### Search among crystals of space group C2/m that contain nitrogen for a specified effective electron mass

This section searches 11 crystals of space group C2/m that contain nitrogen for one with an effective electron mass of 0.482 mₑ within 0.020 mₑ. Each candidate's effective electron mass is calculated in turn with PBE, using the unnamed plane-wave code. The candidates and their minimum direct gap, as obtained in earlier calculations, are tabulated below.

| candidate | minimum direct gap (eV) |
|---|---|
| Sc3InN4 | 0.99 |
| AlGa2N3 | 0.74 |
| Sc3Ga2N5 | 1.55 |
| AlIn2N3 | 1.01 |
| Sc4InN5 | 1.37 |
| Sc4In3N7 | 1.71 |
| Sc4AlInN6 | 1.14 |
| Sc3Al2N5 | 1.56 |
| Sc3In2N5 | 1.68 |
| Y2Sc3GaN6 | 1.37 |
| Sc3GaIn2N6 | 0.42 |

In earlier work on crystals of space group C2/m that contain nitrogen, those with a larger minimum direct gap were mostly found to have a larger effective electron mass. Candidates are picked with this in mind. The search starts with Sc3In2N5, which gives 0.567 mₑ. The result lies above the target. The next choice, Sc3Ga2N5, has a smaller minimum direct gap of 1.55 eV and gives 0.488 mₑ. This is the crystal that was sought, and the search ends here.